Here the aim was a minimum direct gap of 1.41 eV, within 0.07 eV, among 8 crystals of space group P-4m2. Each candidate was calculated in turn at the PBEsol level in GPAW. As a starting point, the following table gives the mean nearest-neighbour distance of each candidate from earlier calculations.

| candidate | mean nearest-neighbour distance (Å) |
|---|---|
| ScTaO4 | 2.0150 |
| ZrPCl | 2.6063 |
| CdZnS2 | 2.3798 |
| NbInO4 | 2.0130 |
| HfPbO4 | 2.0925 |
| AlGa3Sb4 | 2.6496 |
| B2SbAs | 2.1373 |
| CsKCdSe2 | 2.9976 |

For crystals of space group P-4m2, earlier results indicate that the minimum direct gap is mostly smaller where the mean nearest-neighbour distance is larger. This served as a guide in the search.

With ScTaO4 as the first candidate, the minimum direct gap is 2.90 eV. With the value above the target, we turned to AlGa3Sb4, whose mean nearest-neighbour distance is larger at 2.6496 Å, giving 0.34 eV. From the last two results, a straight line meets the target at a mean nearest-neighbour distance of roughly 2.3844 Å. Among those left, CdZnS2 is nearest with 2.3798 Å, and its result is 1.37 eV. With this result within the tolerance, the crystal meets the target of 1.41 eV, and no further candidates were examined.